# Determination of the biaxial strain in the (0001) plane giving a set volume per atom for TiSi7C8 (P3m1)

Target: a volume per atom of 10.407 Å³ within 0.060 Å³ for TiSi7C8 (P3m1). Variable: biaxial strain in the (0001) plane. Calculations: PET-OMat-S, UPET 0.3.1. Runs can be made only at -4.5, -3, -1.5 and 0 %.

Starting at 0 %: 10.841 Å³. The value is too high. Given that stretching a crystal usually gives it more volume, the appropriate next setting is −3 %. The run with −3 % gives 10.288 Å³.

Since the target falls between the results at −3 % and 0 %, the next run is at −1.5 %, which lies between them. Result: 10.564 Å³. No setting meets the target. The neighbouring settings −3 % and −1.5 % give results on either side of 10.407 Å³, but neither lies within the tolerance. The closer is −3 %, with 10.288 Å³. Linear interpolation between the two results reaches the target at about −2.4 %.

All runs described above are listed below in the order in which they were made.

| strain (%) | volume per atom (Å³) |
|---|---|
| 0 | 10.841 |
| −3 | 10.288 |
| −1.5 | 10.564 |